# Finding the biaxial strain in the (111) plane that gives CaF2 (fluorite) a chosen volume per atom

For CaF2 (fluorite), the question is which biaxial strain in the (111) plane brings the volume per atom to 13.19 Å³ within 0.02 Å³. Calculations with PBEsol in VASP 6.6.1 were used to find out. It should be said that runs could only be carried out at -1, 0, +1 and +2 %, and no intermediate settings were considered.

The search began with a run at 0 %, giving 13.32 Å³. It is known that stretching a crystal usually gives it more volume. As the result up to this point was too high, this pointed towards -1 %, which gave 13.18 Å³. As this falls within the tolerance, no further runs were needed. Interpolation between the runs places exactly 13.19 Å³ at about -0.93 %.